Determination of the shear strain between [1-100] and [11-20] that yields a prescribed mean nearest-neighbour distance in GaS (P6_3mc)

The shear strain between [1-100] and [11-20] at which the mean nearest-neighbour distance of GaS (P6_3mc) reaches 2.3315 Å, within 0.0005 Å, is sought here by calculations with PBE+D3(BJ) in the unnamed plane-wave code. The settings considered here are restricted to 0, +1.12, +2.25 and +3.38 %.

The search is begun at 0 %, where 2.3413 Å is found. The first calculation used the setting at one end of the range and gave a value above the target. The search was accordingly restricted to the remaining side, where +2.25 % yielded 2.3347 Å. From a straight line through the two most recent results, the target is expected at about +3.3 %. The run is made at +3.38 %, the nearest available setting, and gives 2.3314 Å. The target is thus reached within the tolerance, and the search was completed after three runs.